At which strain along [100] under uniaxial stress does the density of W3MoTe4Se4 (Cm) reach 8.659 g/cm³, within 0.010 g/cm³? Calculations with rev-vdW-DF2 in VASP answer this. Runs could be performed at -1, 0, +1 and +2 % and at no other settings.

To begin with, a run at 0 % gives 8.760 g/cm³. Here the value was too high, and stretching a crystal usually lowers its density. The next setting chosen on that basis was +1 %, giving 8.688 g/cm³.

The direction was right, the distance not. At +2 %, further along, the value is 8.616 g/cm³. For the neighbouring settings +1 % and +2 %, the results fall on either side of 8.659 g/cm³ and both lie outside the tolerance. +1 % is the closer, with 8.688 g/cm³. A straight line between the two results meets the target at about +1.4 %.